We want the transverse strain of Ti3V2Ge3 (P6_3/mcm) to be 0.185 %, within 0.020 %. The question is which strain along [0001] under uniaxial stress gives this. Calculations with r2SCAN in VASP 6.6.1 answer it. The allowed settings are -1.6, -0.8, +0.8 and +1.6 %. We cannot run a calculation at any other setting.

Start with +0.8 %. The calculation returns -0.083 %. We have a value that is too low. It is known that a crystal that is stretched in one direction usually shrinks across it. This points to -0.8 % as the next setting. That run gives 0.085 %. Draw a straight line through the last two results. It meets the target near -1.75 %. We run at -1.6 %, the closest setting. The result is 0.174 %. That is within the tolerance, and no further run is needed.

The table below lists all runs described above, in the order in which they were made.

| strain (%) | transverse strain (%) |
|---|---|
| 0.8 | -0.083 |
| -0.8 | 0.085 |
| -1.6 | 0.174 |